**The biaxial strain in the (11-20) plane required for a chosen strain normal to the plane in GaIn3Se4 (P3m1)**

We wish to determine the biaxial strain in the (11-20) plane for which GaIn3Se4 (P3m1) has a strain normal to the plane of 0.28 %, allowing a tolerance of 0.05 %. Each trial is a calculation with PBE+D3(BJ), carried out in VASP. Runs may be carried out at -1, -0.5, +0.5 and +1 %, and at no other settings.

We begin at +0.5 %, which yields -0.23 %.

We know from physics that a crystal that is stretched in a plane usually gets thinner across it. With the present value too low, the appropriate next setting is -0.5 %, and the calculation there gives 0.26 %.

The result therefore meets the target within the tolerance. In total, two runs were needed.